At what biaxial strain in the (0001) plane does the in-plane stress of MgZnTe2 (P3m1) reach 0.57 GPa, to within 0.10 GPa? Calculations with CHGNet 0.3.0 in the chgnet package answer the question. Any answer has to come from a short list, since runs are available at -2.4, -1.2, +1.2 and +2.4 % and nowhere in between.

Starting at +2.4 %, we obtain 1.17 GPa.

Because more stretching needs more tensile stress, a value that is too high points towards +1.2 %. Running that setting yields 0.60 GPa. That is within the tolerance, so the search stops here.